## A search of crystals of space group Pm that contain sulfur for a given minimum direct gap

The search covers 11 crystals of space group Pm that contain sulfur for a minimum direct gap of 1.4 eV ± 0.1 eV. Each candidate is calculated separately with r2SCAN in VASP 6.6.1. All structures had been relaxed with PBE before these calculations.

The candidates, with their known mean atomic mass:

| candidate | mean atomic mass (u) |
|---|---|
| Zn8Te3Se2S3 | 72.50 |
| Cd4Te2SeS | 101.98 |
| ZnCd3Se2S2 | 78.08 |
| MgZn3Se2S2 | 55.31 |
| GaInTeS | 86.05 |
| BaTiSO2 | 49.85 |
| Sn2TeS | 99.27 |
| Pb2TeS | 143.51 |
| Mg3Zn5S8 | 41.02 |
| Cd2SeSO8 | 38.65 |
| Cd8Te3Se2S3 | 96.01 |

Earlier results for crystals of space group Pm that contain sulfur mostly pair a higher mean atomic mass with a smaller minimum direct gap. The next candidate is chosen on that basis.

The first candidate is Cd2SeSO8, with a minimum direct gap of 3.1 eV.

The value is too high. Cd8Te3Se2S3, whose mean atomic mass is higher at 96.01 u, gives 0.8 eV.

A straight-line estimate gives a mean atomic mass of about 81.05 u. Of the remaining candidates, ZnCd3Se2S2 at 78.08 u is nearest. Result: 1.1 eV.

The last two results, joined by a straight line, point to a mean atomic mass of about 60.15 u. Next is MgZn3Se2S2 (55.31 u): 2.2 eV.

A straight line through the last two results puts the target at a mean atomic mass of about 71.87 u. Closest among those left is Zn8Te3Se2S3 (72.50 u), which gives 1.3 eV.

The result lies within the tolerance, so the search stops at this crystal.